The biaxial strain in the (001) plane at which GeSn (zinc blende) attains a given volume per atom

The biaxial strain in the (001) plane is sought at which GeSn (zinc blende) has a volume per atom of 28.269 Å³, within 0.050 Å³, using calculations with PBEsol in Quantum ESPRESSO. Calculations are available only at -1.6, -0.8, 0, +0.8 and +1.6 %.

At 0 %, the first run yields 28.498 Å³. The value so far is too high. Since stretching a crystal usually gives it more volume, the next setting is -1.6 %, which gives 28.004 Å³.

By a linear estimate from the last two runs, the target lies at about -0.74 %. The nearest setting, -0.8 %, yields 28.252 Å³. This falls within the tolerance, which concludes the search.